**Finding the strain along [0001] under uniaxial stress that gives AlGa3O6 (R3) a chosen volume per atom**

At what strain along [0001] under uniaxial stress does the volume per atom of AlGa3O6 (R3) reach 9.708 Å³, within 0.006 Å³? We answer this with calculations using PET-OMat-S in UPET 0.3.1. Only the following settings are available for runs: -0.75, 0, +0.75 and +1.5 %.

The run at +1.5 % comes first and gives 9.830 Å³.

The value so far is too high. Since stretching a crystal usually gives it more volume, the next setting should be +0.75 %. The run at +0.75 % gives 9.788 Å³.

If the value changes linearly, the target lies at about -0.68 %. So we take -0.75 %, the nearest setting, and find 9.705 Å³.

Since this is within the tolerance, the search is finished after three runs.

The following table gathers each run mentioned above, arranged in the order in which it was made.

<table>
<tr><th>strain (%)</th><th>volume per atom (Å³)</th></tr>
<tr><td>1.5</td><td>9.830</td></tr>
<tr><td>0.75</td><td>9.788</td></tr>
<tr><td>-0.75</td><td>9.705</td></tr>
</table>